At what biaxial strain in the (0001) plane does the band gap of La2SeO2 (P-3m1) reach 2.266 eV, within 0.010 eV? Calculations with PBEsol in Elk 10.4.9 are used to answer this. Before these calculations, the structures were relaxed with PBE. Only the settings -3, -2, -1 and 0 % may be used for the runs.

The initial run is made at 0 % and gives 2.303 eV. At the extreme setting used first, the value was too high. This leaves only the settings on one side to be tried. The run at −2 % gives 2.177 eV. From the last two runs, a linear estimate puts the target at about −0.6 %. At −1 %, the nearest setting to this, the result is 2.244 eV. Settings −1 % and 0 %, which are neighbours, give results either side of 2.266 eV, and neither lies within the tolerance, so no setting is found. The closest result is that of −1 %, namely 2.244 eV. A straight-line estimate puts the target at about −0.6 %.